# The formation energy across crystals that contain yttrium: a search for a set value

Among 15 crystals that contain yttrium, one with a formation energy of -2.402 eV/atom to within 0.100 eV/atom is sought. Candidates are calculated one after another, using PBEsol in VASP.

The candidates and their mean nearest-neighbour distance, known from earlier calculations, are as follows.

```json
[
  {"candidate": "KYBr2Cl2", "structure": "R3m", "mean nearest-neighbour distance (Å)": 2.84},
  {"candidate": "Y6ScInN8", "structure": "C2/m", "mean nearest-neighbour distance (Å)": 2.37},
  {"candidate": "Y2PdPtBi2", "structure": "R3m", "mean nearest-neighbour distance (Å)": 2.86},
  {"candidate": "YAgO2", "structure": "R-3m", "mean nearest-neighbour distance (Å)": 2.09},
  {"candidate": "Y3CdN", "structure": "Pm-3m", "mean nearest-neighbour distance (Å)": 2.58},
  {"candidate": "Y2SiGe", "structure": "Amm2", "mean nearest-neighbour distance (Å)": 2.75},
  {"candidate": "NdLu2YO6", "structure": "R32", "mean nearest-neighbour distance (Å)": 2.17},
  {"candidate": "YCoS3", "structure": "cubic perovskite", "mean nearest-neighbour distance (Å)": 2.38},
  {"candidate": "Y4Te2Se", "structure": "R-3m", "mean nearest-neighbour distance (Å)": 2.96},
  {"candidate": "YNbO4", "structure": "Cmmm", "mean nearest-neighbour distance (Å)": 2.02},
  {"candidate": "YTaSe4", "structure": "P2/c", "mean nearest-neighbour distance (Å)": 2.57},
  {"candidate": "LaY2TiO6", "structure": "P3m1", "mean nearest-neighbour distance (Å)": 2.22},
  {"candidate": "YAl2Ga5O12", "structure": "R3", "mean nearest-neighbour distance (Å)": 1.93},
  {"candidate": "Y3ZnTl2", "structure": "P-3m1", "mean nearest-neighbour distance (Å)": 3.13},
  {"candidate": "LaYTa2O8", "structure": "P2", "mean nearest-neighbour distance (Å)": 1.99}
]
```

Earlier results for crystals that contain yttrium show that those with a larger mean nearest-neighbour distance mostly have a higher formation energy. This guides the choice of candidates.

Starting with Y4Te2Se, the calculated formation energy is -1.280 eV/atom. This is above the target, so a crystal with a smaller mean nearest-neighbour distance is taken next: Y3CdN, with a mean nearest-neighbour distance of 2.58 Å. It gives -0.965 eV/atom. The result for Y3CdN moved away from the target, contrary to the rule of thumb, so the mean nearest-neighbour distance alone does not determine the outcome. The search continues. Since the value exceeds the target, the search moves to a smaller mean nearest-neighbour distance and takes YAgO2 (2.09 Å). Its result is -2.348 eV/atom. The target of -2.402 eV/atom is met by YAgO2, which gives -2.348 eV/atom.